At which biaxial strain in the (001) plane does the mean nearest-neighbour distance of Ta2Ru9W (P4/mmm) come to 2.706 Å, within 0.001 Å? We answer this with SevenNet-0 calculations in SevenNet. We can only run the calculation at -1, -0.5, 0, +0.5 and +1 %.

At −0.5 %, the first run gives 2.720 Å. We are above the target but do not yet know which way to go, so we also run at +0.5 %. That gives 2.706 Å. That falls within the tolerance, which finishes the search after two runs.